# The pressure that gives In2CuSn (C2/m) a chosen lattice parameter a

At which pressure does the lattice parameter a of In2CuSn (C2/m) reach 5.679 Å? A deviation of 0.004 Å is allowed. The runs use PBEsol in GPAW 26.7.0. The settings at which a calculation may be performed are restricted to 0, 0.5, 1, 1.5 and 2 GPa.

The first result is 5.703 Å. It comes from the run at 0.5 GPa. So far the result was too high. It is known that pressure usually shortens the lattice parameters. That pointed to 1 GPa as the next setting. The run gave 5.680 Å. This is within the tolerance. The search ends here.